Here's the question: at which biaxial strain in the (0001) plane does the in-plane stress of HfSn4Se10 (P-3m1) reach 1.92 GPa, to within 0.20 GPa? We answer it with r2SCAN+D3(BJ) calculations in VASP 6.6.1. Here the choice is fixed in advance: a run is possible at -1.5, -0.75, +0.75 and +1.5 % and at no other setting.

We start at +0.75 % and get 0.98 GPa. With the value too low, and given that more stretching needs more tensile stress, the next setting to try is +1.5 %. It gives 1.90 GPa. Close enough to 1.92 GPa, and the search ends after two runs.